Target: a volume per atom of 24.49 Å³, within 0.70 Å³. Candidates: 10 crystals of space group Pmm2. Method: PBEsol in VASP 6.6.1, one crystal per run.

The table below gives the known mean atomic mass of each candidate.

| candidate | mean atomic mass (u) |
|---|---|
| ZnHgTeSe | 118.1 |
| AlTlAsP | 84.3 |
| Co3Ag3Sn2 | 92.2 |
| CdHg3Te3Se | 147.0 |
| NaLiCo2O4 | 26.5 |
| ZrHf2Al | 118.8 |
| Sr2ScTaO6 | 49.7 |
| Fe2CoNi4Pt | 75.1 |
| Al3Ir | 68.3 |
| InBSbP | 69.6 |

Earlier results for crystals of space group Pmm2 show that those with a higher mean atomic mass mostly have a larger volume per atom. We use this to guide the choice of the next candidate.

We start with InBSbP. It gives 21.18 Å³. Too low. We move to a crystal with a higher mean atomic mass, namely AlTlAsP (84.3 u), which gives 24.78 Å³. This is close enough to the target, and the search among the candidates ends here after two runs.